**Finding the biaxial strain in the (0001) plane that gives Mg2PBr (P3m1) the wanted minimum direct gap**

Goal: the biaxial strain in the (0001) plane that brings the minimum direct gap of Mg2PBr (P3m1) to 1.77 eV, within 0.02 eV. Each run is a calculation with PBE in GPAW. For reference, the settings that can be run are -3.6, -2.4, -1.2 and 0 %. Values in between cannot be computed directly.

First run: at -2.4 %, the value is 1.68 eV. The result lies below the target, and the direction is not yet known. A run at 0 % gives 1.86 eV.

The straight line through the two latest points crosses the target at roughly -1.2 %. At -1.2 %, the nearest setting, the value is 1.78 eV. The target of 1.77 eV is now met within the tolerance, so the search ends after three runs.